The aim is to find the biaxial strain in the (001) plane at which the strain normal to the plane of Ta2VC3 (Immm) equals 1.551 % to within 0.200 %. Calculations were performed with PBE in GPAW 26.7.0. The computed settings are restricted to -2.4, -1.2, +1.2 and +2.4 %.

The initial calculation at -1.2 % yields 0.793 %.

The value obtained so far is too low, and a crystal that is stretched in a plane usually gets thinner across it. The search therefore moved to -2.4 %, where the result is 1.664 %.

This value lies within the tolerance of the target, and the search stops here.

Interpolation between the runs places exactly 1.551 % at about -2.24 %.